# Reaching a wanted mean nearest-neighbour distance in Si2GeC (P3m1) by adjusting the thickness of a film with (11-20) faces

Our aim is to find the thickness of a film with (11-20) faces at which Si2GeC (P3m1) has a mean nearest-neighbour distance of 1.9794 Å, within 0.0008 Å. To this end we carry out a series of PET-MAD-S 1.6 calculations in UPET. The only settings at which we can run the calculation are 3.4, 5.1, 6.8 and 8.5 Å.

The first run, at 3.4 Å, gives 1.9226 Å. A value that is too low at an end of the range tells us which way to go, since settings exist on one side only. The next step is 6.8 Å, and this run gives 1.9819 Å. With the target enclosed by the runs at 3.4 Å and 6.8 Å, we choose 5.1 Å, which lies between them, and the calculation gives 1.9799 Å. The result therefore lies close enough to the target of 1.9794 Å, and we stop after three runs.